Screening crystals of space group P-43m that contain tellurium by band gap

Candidates from a set of 8 crystals of space group P-43m that contain tellurium are calculated one at a time with HSE06@PBE in GPAW 26.7.0, until one shows a band gap of 2.847 eV within 0.070 eV. Before these calculations, the crystal structures are relaxed with r2SCAN.

For every candidate, the mean atomic mass is already known and appears in the following table.

| candidate | mean atomic mass (u) |
|---|---|
| Be4TeSe3 | 50.1 |
| Mg4TeSe3 | 57.7 |
| Zn4TeSe3 | 78.3 |
| Zn3CdTe4 | 102.4 |
| Mg3BeTe4 | 74.0 |
| MgBe3Te4 | 70.2 |
| Cd4TeSe3 | 101.8 |
| Cd4Te3Se | 113.9 |

In earlier results for crystals of space group P-43m that contain tellurium, the band gap is mostly smaller where the mean atomic mass is higher. This guides which candidate we examine next. Starting with Cd4Te3Se, we find a band gap of 1.242 eV. To bring the value up, we select MgBe3Te4, whose mean atomic mass of 70.2 u is lower, and obtain 2.798 eV. This crystal therefore matches the target of 2.847 eV, and the search stops after two runs.